For Sc2Ge2O7 (C2/m), we vary the biaxial strain in the (100) plane until the volume per atom matches 12.847 Å³ within 0.040 Å³. All runs use MACE-MPA-0 in MACE. The available settings are limited to -3, -1.5, 0, +1.5 and +3 %.

A first run at -1.5 % gives a value of 12.662 Å³.

So far the result is too low. From physics, stretching a crystal usually gives it more volume. This points to +1.5 %, and the run gives 13.043 Å³.

A linear estimate from the last two runs places the target near 0.0 %. We run the closest available setting, 0 %, and obtain 12.854 Å³.

This satisfies the tolerance, and the search concludes.